This memo describes a search among 13 crystals that contain selenium for one with a mean nearest-neighbour distance of 2.558 Å, within 0.030 Å. Candidates are calculated one by one with PBE in VASP 6.6.1. The mean atomic mass of each candidate is already known and is listed below.

| candidate | structure | mean atomic mass (u) |
|---|---|---|
| Sb4TeSeO4 | C2/m | 76 |
| La4P2Se3 | P-6m2 | 95 |
| PbSe | P6_3/mmc | 143 |
| SrSnSe2 | P4/mmm | 91 |
| MgCd2SeS2 | Imm2 | 65 |
| Be3CdSe2S2 | P3m1 | 45 |
| GeSnSeS | Pmm2 | 76 |
| HgSnSe2 | R-3m | 119 |
| ZnPbTeSe | P3m1 | 120 |
| MgZn3Se4 | Cm | 67 |
| Ge5Se3S2 | R-3m | 66 |
| GaInSe2 | I222 | 86 |
| GeBi2Te2Se2 | Pmm2 | 129 |

For crystals that contain selenium, earlier results indicate that the mean nearest-neighbour distance is mostly larger where the mean atomic mass is higher. This trend is used to select the next candidate. The initial candidate is GeSnSeS, which gives 2.722 Å. The result lies above the target, so MgCd2SeS2 is taken next because of its lower mean atomic mass of 65 u. It gives 2.544 Å. The search is therefore complete, with this crystal as the result after two runs.